Adjusting the pressure to set the lattice parameter b of TiTaVGe3 (Imm2)

The search concerned TiTaVGe3 (Imm2): at which pressure would its lattice parameter b be 4.968 Å, within 0.007 Å? It was carried out with PBEsol in GPAW. Only the settings 0, 5, 10 and 15 GPa were open to calculation.

The first run, at 0 GPa, gave 5.115 Å. So far the result had been too high. It is known that pressure usually shortens the lattice parameters. The search therefore moved to 5 GPa, and this gave 5.059 Å. A linear estimate from the last two runs placed the target near 13.1 GPa. The run was made at the nearest available setting, 15 GPa, and gave 4.966 Å. It fell within the tolerance, so the search stopped at this point.